### Reaching a chosen lattice parameter a in Al2B2SbN3 (Amm2) by adjusting the pressure

We determine the pressure at which the lattice parameter a of Al2B2SbN3 (Amm2) reaches 2.861 Å within 0.002 Å, using LDA calculations in CP2K 2026.2. Runs are available at 0, 2, 4, 6 and 8 GPa and at no intermediate values.

A first calculation at 0 GPa returns 2.897 Å. Because pressure usually shortens the lattice parameters, a result that is too high points to 4 GPa as the next setting. This run gives 2.878 Å.

A straight line through the last two runs reaches the target near 7.6 GPa. The nearest available setting, 8 GPa, gives 2.862 Å. This lies within the tolerance of the target, so the search ends after three runs.